Calculations with r2SCAN+D3(BJ) in the unnamed plane-wave code serve to locate the biaxial strain in the (100) plane at which TiNb2N3 (Immm) reaches an in-plane stress of 16.03 GPa, within 2.00 GPa. Runs are possible at -3, -1.5, +1.5 and +3 % only, so the answer has to be one of these settings.

Starting at -1.5 %, the calculation gives -9.41 GPa. With the value too low, the choice of the next setting follows from the fact that more stretching needs more tensile stress. It is +1.5 %, with a result of 8.26 GPa. The last two runs, joined by a straight line, point to about +2.8 %. The run is made at +3 %, the nearest available setting, with a result of 15.88 GPa. With this value inside the tolerance, the search stops after three runs.

In the table below, the runs described so far are listed in the order in which they were carried out.

| strain (%) | in-plane stress (GPa) |
|---|---|
| -1.5 | -9.41 |
| 1.5 | 8.26 |
| 3 | 15.88 |